The pressure at which the mean nearest-neighbour distance of LaTaP2Cl2 (R-3m) reaches 2.5919 Å, within 0.0020 Å, is sought here by calculations with PBE in the unnamed code. The settings considered here are restricted to 0, 2, 4 and 6 GPa.

Starting at 0 GPa, the calculation gives 2.6079 Å.

It is known that pressure usually brings the atoms closer together. With the current value too high, the calculation was therefore repeated at 2 GPa, which yielded 2.5911 Å. With this value, the target of 2.5919 Å is met within the tolerance, so the search was ended after two runs.